Search over share of Cu replaced by Ni for a target lattice parameter a in AlCu (C2/m)

The aim here is to find the share of Cu replaced by Ni at which AlCu (C2/m) has a lattice parameter a of 11.8837 Å, within 0.0100 Å. The lattice parameter a was calculated with SevenNet-0 in SevenNet. Runs could be performed only at 0, 20, 60, 80 and 100 %.

The first run, at 80 %, gives 11.8376 Å. This is too low, and a single run does not show in which direction to move, so a second run was made at 100 %. It gives 11.7938 Å.

The linear estimate based on the last two runs is about 59 %. At 60 %, the nearest setting available, the result is 11.8876 Å. At 60 %, the result of 11.8876 Å lies within the tolerance, and the search ends after three runs.